This study searches 11 crystals that contain nitrogen for a density of 4.777 g/cm³ within 0.200 g/cm³. Each candidate is evaluated in turn with r2SCAN as implemented in VASP 6.6.1.

The mean atomic mass, already known for every candidate, is listed below.

| candidate | structure | mean atomic mass (u) |
|---|---|---|
| YSc6GaN8 | P-1 | 33.78 |
| YGa2N3 | Immm | 45.06 |
| HfNb2N3 | C2/m | 67.72 |
| Al3InN4 | P-43m | 31.47 |
| ZnInNO | Pmc2_1 | 52.55 |
| Ga5In3N8 | P3m1 | 50.32 |
| Si2PbN4 | P2_1/m | 45.63 |
| ZrHf3N4 | Pm-3m | 85.34 |
| B2PN | Pmc2_1 | 16.65 |
| Ge2N2O | Imm2 | 37.85 |
| YSc2InN4 | Pmmm | 43.71 |

The choice of candidates is guided by the observation, from earlier results for crystals that contain nitrogen, that a higher mean atomic mass tends to coincide with a higher density.

The first candidate, YGa2N3, gives a density of 6.610 g/cm³. With the value too high, a lower mean atomic mass is sought, and Al3InN4 (31.47 u) is selected. It returns 4.521 g/cm³. Joining the two most recent results with a straight line indicates a mean atomic mass of roughly 33.14 u. YSc6GaN8, at 33.78 u, is the closest remaining choice and returns 4.803 g/cm³. The result agrees with 4.777 g/cm³ within the tolerance, so this crystal is the one sought.